The aim is to find, among 13 crystals of three elements, one with a maximum zone-centre phonon frequency without LO shift of 376.20 cm⁻¹ to within 20.00 cm⁻¹. Each candidate was calculated in turn with PET-OMat-S in UPET 0.3.1. For all candidates the mean atomic mass is already available:

```
candidate   structure  mean atomic mass (u)
CrCoTe4        P2_1/c                 103.6
Al3CuAg          P3m1                  50.5
Pt3Ru3W2        P-6m2                 157.0
Co3Ni2Si10       R-3m                  38.3
ZrRu3C          Pm-3m                  81.3
Cu3AgPt            Cm                  98.7
Ge3Sn3N8           C2                  49.0
Pb5Se4S          R-3m                 138.4
NbWSi2           R-3m                  83.2
In8Sb5As3          Pm                 109.5
MgHgO2           P3m1                  64.2
Ta3WO8           Pmmm                  71.2
AlGa2N3          Imm2                  34.7
```

Earlier results for crystals of three elements suggest that the maximum zone-centre phonon frequency without LO shift is mostly lower where the mean atomic mass is higher, and the search uses this as a guide.

For Ta3WO8, the first candidate, the maximum zone-centre phonon frequency without LO shift is 760.33 cm⁻¹.

The result is above the target, so we moved to Pb5Se4S, whose mean atomic mass is higher at 138.4 u. It gives 196.04 cm⁻¹.

A straight line through the last two results puts the target at a mean atomic mass of about 116.9 u. Of those left, In8Sb5As3 comes nearest (109.5 u), and it gives 196.31 cm⁻¹.

The value is too low, so the next candidate, ZrRu3C, has a lower mean atomic mass (81.3 u). It yields 509.51 cm⁻¹.

Linearly, the target should lie at a mean atomic mass of about 93.3 u. The nearest remaining crystal is Cu3AgPt (98.7 u), which gives 220.23 cm⁻¹.

From the last two runs, a linear estimate points to a mean atomic mass of about 89.3 u. NbWSi2, with 83.2 u, is closest among the rest and yields 386.25 cm⁻¹.

That identifies the crystal sought, and no further candidates are needed.